**Zinc-doped crystals screened by maximum gap near the Fermi level**

We have 9 zinc-doped crystals to choose from. We want one with a maximum gap near the Fermi level of 2.041 eV, give or take 0.050 eV. Each candidate is calculated in turn with PBEsol in Quantum ESPRESSO. Here is the change in volume per atom of each candidate, as found in earlier calculations.

```
candidate  crystal structure                      defect  change in volume (%)
GaN                 wurtzite  Zn-doped, cell of 36 atoms                  0.24
AlInAsP                 Pmm2  Zn-doped, cell of 24 atoms                 -0.36
CdS                 wurtzite  Zn-doped, cell of 36 atoms                 -1.37
CuCSN                 P6_3mc  Zn-doped, cell of 32 atoms                  1.06
NaAgH2O2            P2_12_12  Zn-doped, cell of 36 atoms                 -3.73
Al2BAsP2               I-4m2  Zn-doped, cell of 30 atoms                  2.72
Sc2CdS4               spinel  Zn-doped, cell of 28 atoms                 -1.92
LaCuO2                  R-3m  Zn-doped, cell of 32 atoms                  0.42
BN                  wurtzite  Zn-doped, cell of 36 atoms                  4.38
```

Earlier results give us a rule of thumb for zinc-doped crystals. When the change in volume per atom is larger, the maximum gap near the Fermi level is mostly larger too. This guides which candidate we try.

The first candidate is Zn-doped GaN. Its maximum gap near the Fermi level comes out as 1.779 eV. The result is too low. We move to a larger change in volume per atom and take Zn-doped LaCuO2 (0.42 %). It gives 2.052 eV. It meets the target within the tolerance. We have found our crystal.